We seek a crystal among 15 crystals that contain iridium with a maximum zone-centre phonon frequency without LO shift of 271.90 cm⁻¹, within 8.00 cm⁻¹. The maximum zone-centre phonon frequency without LO shift is computed for one candidate at a time. The calculations use PBEsol in GPAW.

From earlier calculations we have the following bulk moduli.

| candidate | structure | bulk modulus (GPa) |
|---|---|---|
| TaCuIr2 | P4/mmm | 291 |
| NaIrS2 | P-3m1 | 79 |
| TaIr | P4/mmm | 299 |
| KIrS2 | P-3m1 | 78 |
| ZrIrSi3 | I4mm | 161 |
| Mn2AuIr | P4/mmm | 132 |
| Li2CdIr | F-43m | 85 |
| TiAlAgIr | F-43m | 186 |
| TiAl5Ir | P4/mmm | 126 |
| AlIr | CsCl type | 248 |
| NiIrGe2 | Pmc2_1 | 175 |
| TiTaIrMo | F-43m | 253 |
| CuIr | WC type | 266 |
| TiAlIrRu | F-43m | 246 |
| Ta2IrW | P4/mmm | 277 |

Earlier results for crystals that contain iridium show a pattern. Those with a higher bulk modulus mostly have a lower maximum zone-centre phonon frequency without LO shift. This guides the choice.

The first calculation is for Li2CdIr. It yields 384.58 cm⁻¹.

This is too high. So a crystal with a higher bulk modulus comes next. That is TiAlAgIr, with a bulk modulus of 186 GPa. It gives 277.70 cm⁻¹.

That is the crystal we wanted. The search took two runs.